The goal is a maximum zone-centre vibration frequency of 375.8 cm⁻¹ for GaAlP2 (R3m), within 0.6 cm⁻¹. We change the share of Ga replaced by In and calculate the maximum zone-centre vibration frequency with GFN1-xTB, using tblite. The available settings are 0, 33.3, 66.7 and 100 %. No other values can be used.

The search starts at 0 %, with a result of 385.0 cm⁻¹.

The first setting was at the edge of the range. Its result is too high. The remaining settings all lie on one side of it. Next comes 66.7 %, which gives 376.1 cm⁻¹.

We are close enough to 375.8 cm⁻¹ now, so we stop. In total we made two runs.